**Matching the maximum zone-centre phonon frequency without LO shift of AlInO3 (R3m) to a target value through the biaxial strain in the (11-20) plane**

Calculations with PBEsol in VASP are used to find the biaxial strain in the (11-20) plane at which AlInO3 (R3m) has a maximum zone-centre phonon frequency without LO shift of 679 cm⁻¹, to within 2 cm⁻¹. Calculations are available for -3, -2, -1 and 0 % only.

The search is started at -1 %, which gives 663 cm⁻¹. The value falls short of the target, but the direction of change cannot be told from a single run. A further run at -3 % gives 693 cm⁻¹. From the last two runs, a straight line suggests about -2.1 %. The closest setting available is -2 %, which yields 678 cm⁻¹. This is within the tolerance, and the search is ended.